**Finding the share of P replaced by Te at which Au2P3 (C2/m) reaches a target lattice parameter c**

The question is which share of P replaced by Te gives Au2P3 (C2/m) a lattice parameter c of 4.784 Å, with a tolerance of 0.010 Å. PBEsol calculations in VASP settle it. The available settings are 0, 5.56, 8.33 and 16.67 %. No other setting can be run.

A first run at 16.67 % yields 4.940 Å. The search began at the limit of the available settings, and the result there was too high. With only one direction left open, the next run took 5.56 % and returned 4.731 Å. Drawing a straight line through the last two results puts the target near 8.4 %. The run at 8.33 %, the nearest setting, gives 4.777 Å. That result is within the tolerance, and the search stops after three runs.